Target: a density of 5.493 g/cm³ ± 0.010 g/cm³ for GaAs (zinc blende). Setting varied: share of Ga replaced by In. Method: PET-MAD-S 1.6 in UPET. Runs are available only at 0, 25, 50, 75 and 100 %.

We begin at 0 % and obtain 5.263 g/cm³. The starting run, at the edge of the range, returned a value below the target. This leaves settings on a single side. The run with 50 % follows and yields 5.430 g/cm³. A straight line through the last two runs reaches the target at about 69 %. The nearest available setting, 75 %, gives 5.498 g/cm³. This is within the tolerance, and the search ends.

For reference, the runs are listed below in the order performed.

| share replaced (%) | density (g/cm³) |
|---|---|
| 0 | 5.263 |
| 50 | 5.430 |
| 75 | 5.498 |